## Biaxial strain in the (0001) plane required for a given strain normal to the plane of MgZn2CdS4 (P3m1)

At which biaxial strain in the (0001) plane does MgZn2CdS4 (P3m1) attain a strain normal to the plane of 1.16 %, within 0.10 %? The question was addressed by a series of PBEsol calculations in the unnamed code. No settings other than -1.5, -0.75, +0.75 and +1.5 % are accessible in the calculations.

At −0.75 %, the first calculation yielded 0.58 %.

It is known that a crystal that is stretched in a plane usually gets thinner across it. Because the current value is too low, −1.5 % was chosen next, and it yielded 1.14 %.

The target of 1.16 % is thereby met within the tolerance, and the search was stopped.